Looking for a density of 12.411 g/cm³ within 0.200 g/cm³ among 11 crystals that contain niobium, calculating one candidate at a time with PBE in VASP.

Here is the mean atomic mass for every candidate, known before the search:

| candidate | structure | mean atomic mass (u) |
|---|---|---|
| ZrHfNb2O8 | C222 | 49 |
| ZrTiNb2Si4 | Pmm2 | 55 |
| TaNbB2O8 | I-4m2 | 35 |
| BaZrNbPbO6 | P4mm | 62 |
| TaNb2N3 | P-3m1 | 68 |
| TaNbWC3 | Imm2 | 82 |
| Ti2TaNbN4 | P2/m | 53 |
| TiNbCo2Si2 | P2_1/m | 52 |
| MgNb2O6 | Cmmm | 34 |
| Nb3AlPtMo3 | R3 | 99 |
| Zr2NbCN2 | P3m1 | 53 |

For crystals that contain niobium, past results show mean atomic mass and density mostly rising together: a higher mean atomic mass, a higher density. That steers the search.

First candidate: TaNb2N3, with a density of 10.475 g/cm³. Below target. Next is TaNbWC3, with a higher mean atomic mass (82 u). Result: 12.445 g/cm³. That settles it: this is the crystal we were looking for.